At which pressure does the lattice parameter c of Al2InSb3 (P3m1) reach 10.61 Å, within 0.01 Å? MACE-MPA-0+D3(BJ) calculations in MACE 0.3.16 answer this. Only 0, 1.5, 3 and 4.5 GPa are available as settings for the runs.

A first calculation at 3 GPa yields 10.68 Å.

The current result is too high. Because pressure usually shortens the lattice parameters, the step goes to 4.5 GPa. It gives 10.61 Å.

The result is close enough to 10.61 Å, and the search ends here.